Determination of the strain along [0001] under uniaxial stress yielding a specified band gap for TeSeO6 (R-3)

For TeSeO6 (R-3), the strain along [0001] under uniaxial stress that brings the band gap to 2.47 eV within 0.02 eV was sought through calculations with HSE06 in the unnamed code. The geometries were taken from an earlier relaxation with r2SCAN. Runs are restricted to the settings -1.2, 0, +1.2 and +2.4 %.

Initially, a value of 2.58 eV was obtained at 0 %.

The result exceeds the target. Since one run cannot indicate the direction, a further run was made at +2.4 %, which yielded 2.36 eV.

By a linear estimate, the target is reached at about +1.2 %. The run at the nearest setting, +1.2 %, yielded 2.47 eV.

As this falls within the tolerance, no further settings were examined.